Below, the pressure is varied for Si3GeC2 (P3m1) until its lattice parameter a lies within 0.0020 Å of 3.0008 Å. The calculations were done in VASP 6.6.1 with rev-vdW-DF2. Calculations are available only at the following settings: 0, 1.5, 3 and 4.5 GPa.

We start at 3 GPa, which gives 3.0091 Å.

Given that the value is too high and that pressure usually shortens the lattice parameters, the appropriate next setting is 4.5 GPa. It yields 3.0000 Å.

Since this is within the tolerance, the search is complete.